We looked for the strain along [001] under uniaxial stress that brings the mean nearest-neighbour distance of Sc2InN3 (I4/mmm) to 2.223 Å (tolerance 0.002 Å), calculating with SevenNet-0 in SevenNet 0.13.0. We can carry out calculations at -2.25, -1.5, -0.75 and 0 %, and at no other settings.

A first calculation at 0 % yields 2.260 Å.

Stretching a crystal usually moves its atoms apart, as is well established. With the value too high, the search moves to -1.5 % and obtains 2.238 Å.

Drawing a straight line through the last two results suggests about -2.52 %. The nearest setting we can use is -2.25 %, giving 2.224 Å.

That is within the tolerance of the target, so the search stops here.